The aim was a mean nearest-neighbour distance of 2.020 Å for Y4SiO8 (C2/m), to within 0.001 Å, by adjusting the pressure. The calculations used PBEsol in VASP 6.6.1. Calculations can only be run at the following settings: 0, 1.5, 3 and 6 GPa.

At 1.5 GPa, the calculation gives 2.016 Å. At this point the result is too low. It is known that pressure usually brings the atoms closer together, so the search moves to 0 GPa. This gives 2.020 Å. With the result inside the tolerance, the search stops at this point.